Among 12 point defects in crystals that contain sulfur, one with a change in volume per atom of -3.758 % is sought, within 0.600 %. The candidates are calculated one by one with MS2 in GPAW 26.7.0.

Earlier calculations give the distance to the site's neighbours for every candidate. They are listed here.

```
candidate   crystal structure                                        defect  mean distance to neighbours (Å)
LiNbS2               P6_3/mmc                                        25% Br                           2.8020
TaCu3S4                 P-43m                    Cd-doped, cell of 32 atoms                           2.5809
SnPb3S4                P4/mmm                                        25% Bi                           3.0536
Co2CuS4                spinel                                       12.5% P                           2.2654
ZnS                     I-4m2  25% P, −1% biaxial strain in the (001) plane                           2.3144
Zn4SeS3                    Pm                                        25% In                           2.6426
Cd4SeS3                  P3m1                                        25% In                           2.5984
SnS2                    Fd-3m                                        25% Cu                           2.4039
In2SeS2                    C2                                        25% Br                           3.0630
NbSnS2               P6_3/mmc                                         25% O                           2.2062
Zn3Cd3SeS5               P3m1                    Bi-doped, cell of 36 atoms                           2.7708
Zn4CdSe2S3                R3m                    Br-doped, cell of 30 atoms                           2.6842
```

The choice of candidate relies on earlier results for point defects in crystals that contain sulfur. In those results, the change in volume per atom is mostly larger where the distance to the site's neighbours is larger.

The first candidate is SnPb3S4 with 25% Bi. Its change in volume per atom comes out as 6.180 %. The value exceeds the target. The search moves to a smaller distance to the site's neighbours. Cd-doped TaCu3S4 has 2.5809 Å and gives 2.592 %. The result is above the target. The next candidate should have a smaller distance to the site's neighbours. That is Co2CuS4 with 12.5% P, at 2.2654 Å, which gives -0.145 %. The value is too high. The next crystal, NbSnS2 with 25% O, has a smaller distance to the site's neighbours of 2.2062 Å. The result is -8.815 %. The search ends here without a match. Based on the results so far and the rule that guided the search, the wanted crystal should have a distance to the site's neighbours between 2.2062 Å and 2.2654 Å. None of the untried candidates falls in that range. The closest result was that of Co2CuS4 with 12.5% P, at -0.145 %.